The band gap of BN (P6_3/mmc) depends on the biaxial strain in the (0001) plane. The setting at which it reaches 5.06 eV, within 0.01 eV, is located here by calculations with HSE06@PBE in GPAW. Structural relaxation preceded these calculations and was carried out with rev-vdW-DF2. The available settings are restricted to -3, -2, -1 and 0 %, and no intermediate values can be computed.

Starting at -1 %, one obtains 4.89 eV. This is too low. Since a single run does not show in which direction to proceed, a second run is made at -2 %. It gives 4.97 eV. Drawing a straight line through the two most recent results, one expects the target at roughly -3.1 %. At -3 %, the nearest setting to this, the value is 5.06 eV. This result agrees with the target of 5.06 eV within the tolerance, and the search ends after three runs.

The following table gives all runs in the order in which they were made.

```
strain (%)  band gap (eV)
-1                   4.89
-2                   4.97
-3                   5.06
```